**Finding a target transverse speed of sound among crystals that contain antimony**

Calculations with PBEsol in the unnamed plane-wave code are used to identify which of 14 crystals that contain antimony reaches a transverse speed of sound of 2.1 km/s, within 0.1 km/s, by taking the candidates one at a time.

The table below lists, for each candidate, the volume per atom obtained in earlier calculations.

```
candidate,volume per atom (Å³)
ZnGeSbP (I2_12_12_1),23.61
In6SbAs5 (P3m1),29.25
Nb6BiSb (Pm-3),18.33
Ga2In2Sb3As (Pmm2),29.91
Al3SbAsP (Imm2),23.93
Ba2GaSbO6 (P4/mmm),13.17
B6Sb5P (P31m),16.55
Ga6SbAs5 (P3m1),23.64
Al2Ga4Sb3P3 (P3m1),24.37
VFeSb (half-Heusler),15.60
Al4Ga2Sb3AsP2 (Pm),24.83
Si2Sb2O7 (Fd-3m),10.47
GaSb (rock salt),23.13
AlGa3GeSb2Te (Cm),27.56
```

Since earlier results for crystals that contain antimony show that a larger volume per atom mostly goes with a lower transverse speed of sound, the volume per atom of each candidate serves as a guide in choosing which one to try.

We start with Nb6BiSb, for which the calculation gives 2.8 km/s. That result is too high, so a crystal with a larger volume per atom comes next: Al2Ga4Sb3P3, whose volume per atom is 24.37 Å³. It gives 2.8 km/s. Because the last value is too high, the next candidate should have a larger volume per atom. Ga2In2Sb3As, at 29.91 Å³, is chosen and yields 2.1 km/s. This is within the tolerance around the target of 2.1 km/s, so the crystal sought has been found.